Here I look among 11 crystals of space group Pm for one with a density of states near the Fermi level of 0.36 states/eV per atom within 0.03 states/eV per atom, calculating each candidate in turn with LDA in CP2K. I took the crystal structures from earlier relaxations with PBEsol. Known in advance is the mean atomic mass of each candidate, as follows.

| candidate | mean atomic mass (u) |
|---|---|
| Ti2Mo2Si3Ge | 55.56 |
| FeNiP2Br2 | 56.05 |
| V3CoNi3Si | 51.99 |
| InCuAgSn | 101.24 |
| Fe3CoSe2S2 | 56.07 |
| CoNi3SiGe3 | 60.12 |
| Si2Ge3C3 | 38.76 |
| CoNi3Si3Ge | 48.99 |
| AlGa2SbN4 | 43.03 |
| CoNi3Si2Ge2 | 54.56 |
| CoNi3SiPb3 | 110.59 |

I choose using a trend from earlier results for crystals of space group Pm: where the mean atomic mass is higher, the density of states near the Fermi level is mostly higher as well.

1. My first choice is CoNi3Si2Ge2, which gives 0.29 states/eV per atom.
2. The value is too low, so the next candidate is CoNi3SiGe3, with a higher mean atomic mass of 60.12 u. It yields 0.31 states/eV per atom.
3. Since that falls short, I pick InCuAgSn, with the higher mean atomic mass of 101.24 u. Its result is 0.35 states/eV per atom.

This is the crystal I was looking for, found after three runs.